Let's find the strain along [0001] under uniaxial stress at which the band gap of WMoTe4 (P-3m1) hits 0.61 eV, within 0.01 eV. We use SIESTA with LDA for each run. One thing to keep in mind is that the structures were relaxed with rev-vdW-DF2 before these calculations were done. Keep in mind that runs are possible only at -2, -1, 0, +1 and +2 %, and at no other setting.

First we try -1 %. The result is 0.67 eV.

That is too high, and from one run we can't tell which way to go. So we try -2 % as well, which gives 0.61 eV. That falls within the tolerance, so we are done.